For Zr4Ti2NbN7 (R-3m), we look for the biaxial strain in the (0001) plane that gives a strain normal to the plane of -1.0 % within 0.1 %. Each run is a calculation with PBE in VASP. The setup permits calculations at -1, -0.5, +0.5 and +1 %, and no other values can be chosen.

The run at -0.5 % serves as a starting point and gives 0.4 %.
Because the current value is too high and a crystal that is stretched in a plane usually gets thinner across it, the setting is moved accordingly. The run at +0.5 % gives -0.5 %.
A straight line through the last two runs reaches the target at about +1.06 %. The nearest available setting is +1 %, which gives -0.9 %.
Since this is within the tolerance, the search is complete.